### Search over strain along [1-100] under uniaxial stress for a specified volume per atom of TaNbC (P3m1)

We require the strain along [1-100] under uniaxial stress that brings the volume per atom of TaNbC (P3m1) to 13.64 Å³ (tolerance 0.01 Å³). Runs were made with GPAW 26.7.0 at the PBEsol level. The settings that can be calculated are -1, 0, +1 and +2 %. Values in between cannot be run.

Starting at 0 %, the value obtained is 13.70 Å³.

It is known that stretching a crystal usually gives it more volume. As the present value is too high, the next run uses -1 %, which returns 13.64 Å³.

This meets the target of 13.64 Å³ within tolerance. The search is complete after two runs.